# Target volume per atom of KNbO3 (cubic perovskite) via control of biaxial strain in the (001) plane

Objective: find the biaxial strain in the (001) plane at which the volume per atom of KNbO3 (cubic perovskite) reaches 12.97 Å³ within 0.04 Å³. Each run is a CHGNet 0.3.0 calculation in the chgnet package. Runs are available only at the following settings: -2, -1, 0, +1 and +2 %.

First run: setting 0 %, result 13.36 Å³.
Because stretching a crystal usually gives it more volume, and the value obtained so far is too high, the search moves to -2 %. This run gives 12.97 Å³.
This value lies within the tolerance around the target of 12.97 Å³, so the search stops here.